# Finding the biaxial strain in the plane normal to [001] that gives AlN (zinc blende) a wanted band gap

We want the band gap of AlN (zinc blende) to be 3.65 eV, within 0.02 eV, and vary the biaxial strain in the plane normal to [001] to get there. The calculations use r2SCAN in the unnamed code. Only the following settings can be run: 0, +0.5, +1, +1.5, +2, +2.5 and +3 %.

Run 1 is at +1.5 %. It gives 3.76 eV. The result lies above the target. To find the direction, a second point is calculated at +2 %. It gives 3.70 eV.

A straight line through the last two runs reaches the target at about +2.42 %. The nearest available setting is +2.5 %, which gives 3.65 eV. With 3.65 eV at +2.5 %, the target is met. In total three runs were made.